At which strain along a shortest lattice vector under uniaxial stress does the ionisation energy of BiSb5Te6Se3 (single layer) come to 5.047 eV, within 0.005 eV? We answer this with calculations using PBEsol in VASP. The settings available for the runs were -1.5, 0, +0.75 and +1.5 %, and no others.

Starting with −1.5 %, we get 4.945 eV. With the first run at an extreme setting and its value too low, every remaining setting lies on one side of it. Of these, we take 0 % next, and it gives 5.013 eV. Going by a straight line through the last two runs, the target lies at about +0.75 %. So the next run is at +0.75 %, the nearest possible setting, which gives 5.029 eV. A straight line through the last two runs reaches the target at about +1.59 %. The nearest available setting is +1.5 %, which gives 5.046 eV. Since the result now agrees with the target within the tolerance, no further runs are needed.